Crystals that contain magnesium: selection by effective hole mass

Which of 15 crystals that contain magnesium has an effective hole mass of 0.990 mₑ, within 0.060 mₑ? To answer this, the effective hole mass is calculated for one candidate at a time with PBE in VASP 6.6.1.

For each candidate, the band gap is known from earlier calculations and is given here.

| candidate | structure | band gap (eV) |
|---|---|---|
| MgZn6O7 | Cm | 0.92 |
| MgPbTeSe | P3m1 | 0.86 |
| MgZnCd8Se10 | Pm | 0.64 |
| MgNb2Pb3O9 | P-3m1 | 2.65 |
| MgZn3Te2S2 | P3m1 | 0.50 |
| MgZn2CdSe4 | P-42m | 1.23 |
| Mg2SiCO6 | R32 | 4.23 |
| LuMgAlC2 | P-4m2 | 0.39 |
| Mg4Ti2SiGeO12 | R3 | 3.25 |
| Mg3HgTe4 | R3m | 0.67 |
| MgHfO3 | Cmcm | 3.04 |
| Mg3AsP | Cmme | 0.53 |
| Mg2Ge2AsP3 | C2 | 1.31 |
| Mg2ZrSnS6 | R3 | 0.91 |
| Mg3Hg3Se5S | Cm | 0.32 |

Guided by earlier results for crystals that contain magnesium, in which a larger band gap mostly came with a larger effective hole mass, the search picks its candidates accordingly.

For the first candidate, MgZnCd8Se10, the effective hole mass comes out as 0.198 mₑ.

Because the last result is too low, Mg2Ge2AsP3 is chosen next for its larger band gap, 1.31 eV. It yields 0.236 mₑ.

Since the result falls short of the target, the next candidate is MgNb2Pb3O9, with a larger band gap of 2.65 eV. Its result is 0.490 mₑ.

Too low a result leads to Mg4Ti2SiGeO12, a candidate with a larger band gap (3.25 eV). The calculation gives 1.628 mₑ.

A linear estimate puts the target at a band gap of about 2.91 eV. Of the remaining crystals, MgHfO3 is nearest, at 3.04 eV, and it yields 1.019 mₑ.

Since its value falls within the tolerance, this crystal is the one sought.